### Mean nearest-neighbour distance of Mg2C3 (Pnnm) as a function of biaxial strain in the (001) plane

Which biaxial strain in the (001) plane gives Mg2C3 (Pnnm) a mean nearest-neighbour distance of 1.659 Å within 0.001 Å? Calculations with PBEsol in the unnamed code answer this. Calculations are available only at -3.6, -2.4, -1.2 and 0 %.

The first run, at 0 %, gives 1.673 Å.

The search moves to -1.2 %, because the value is too high and stretching a crystal usually moves its atoms apart. The result there is 1.665 Å.

By a linear estimate, the target lies at about -2.1 %. The next run uses -2.4 %, the nearest available, and gives 1.659 Å.

The tolerance is met, and the search concludes.